### Finding the pressure that gives AlInSbP (Pmm2) the wanted lattice parameter c

Goal: the pressure that brings the lattice parameter c of AlInSbP (Pmm2) to 5.9762 Å, within 0.0030 Å. Each run is a calculation with r2SCAN in VASP. The calculations can be set up at 0, 0.5, 1 and 2 GPa, and at no other settings.

The first run, at 0 GPa, gives 6.0397 Å. So far the result is too high. It is known that pressure usually shortens the lattice parameters. That points to 0.5 GPa as the next setting, and it gives 6.0240 Å.

A linear estimate from the last two points puts the target near 2.02 GPa. I run at 2 GPa, the closest setting, and get 5.9772 Å. This lies within the tolerance of the target, so the search ends here.